# Search over the pressure for a target volume per atom of In3Ni8Bi (P-6m2)

At which pressure does the volume per atom of In3Ni8Bi (P-6m2) come to 14.0 Å³, within 0.1 Å³? This is determined with SevenNet-0 in SevenNet. No settings other than 0, 1.5, 3 and 6 GPa were considered in the runs.

The search is started at 0 GPa, which gives 14.5 Å³. The result is too high, and pressure lowers the volume per atom. The next setting is therefore 1.5 GPa, for which 14.3 Å³ is obtained. A straight line through the last two runs reaches the target at about 3.8 GPa. The nearest available setting, 3 GPa, gives 14.2 Å³. Linear estimation from the last two results gives about 6.0 GPa. At 6 GPa, the nearest setting available, 13.9 Å³ is obtained. This is within the tolerance, and the search is ended.